This search covers 9 crystals of space group P-3m1. The goal is an effective electron mass of 0.30 mₑ, within 0.03 mₑ. Candidates are calculated one at a time with r2SCAN in VASP 6.6.1.

The band gap of each candidate was calculated earlier. The next table gives these values.

| candidate | band gap (eV) |
|---|---|
| CdPb2Te3 | 0.342 |
| Ba2CaZr3O9 | 3.758 |
| Zr2SN2 | 0.898 |
| K2PdC2 | 1.539 |
| SrCa2Sb2 | 1.543 |
| KAgCl2 | 3.166 |
| CsMo2BiO8 | 3.882 |
| LaAl2BiO6 | 2.605 |
| MgSc2HfO6 | 3.517 |

Among crystals of space group P-3m1, a larger band gap mostly goes with a larger effective electron mass. This is known from earlier results. It guides the choice of candidates. We begin with SrCa2Sb2, which gives 0.60 mₑ. We are above the target. Next is CdPb2Te3, with a smaller band gap of 0.342 eV. Its result is 0.18 mₑ. Draw a straight line through the last two points. It meets the target at a band gap of about 0.685 eV. We take Zr2SN2, with 0.898 eV, which gives 0.43 mₑ. The search ends here without a match. Based on the results so far and the rule that guided the search, the wanted crystal should have a band gap between 0.342 eV and 0.898 eV. None of the untried candidates has a band gap in that range. The closest result was that of CdPb2Te3, with 0.18 mₑ. The search took three runs in total.